# Which pressure gives Ta (bcc) the wanted volume per atom

At which pressure does the volume per atom of Ta (bcc) reach 17.4 Å³, within 0.1 Å³? We answer this with EAM calculations in LAMMPS. Runs are restricted to 0, 4, 8 and 12 GPa, and no other settings can be requested.

We start at 0 GPa and obtain 18.0 Å³. The value so far is too high. Since pressure lowers the volume per atom, the next setting is 4 GPa, which gives 17.7 Å³. A linear estimate from the last two points puts the target near 8.0 GPa. We run at 8 GPa, the closest setting, and get 17.4 Å³. This is within the tolerance, so the search ends.